The band gap of Ga3In2As3P2 (Imm2) as a function of pressure

At which pressure does the band gap of Ga3In2As3P2 (Imm2) reach 0.35 eV, within 0.01 eV? I answer this question with calculations using PBEsol in VASP. Calculations are available only at the following settings: 0, 1, 2 and 4 GPa.

A first calculation at 0 GPa yields 0.27 eV. I began at one end of the range of settings, and the result there was too low. All remaining candidates lie on the opposite side, so the second run uses 1 GPa. It gives 0.35 eV. With this result inside the tolerance, no further runs are needed. The search took two runs.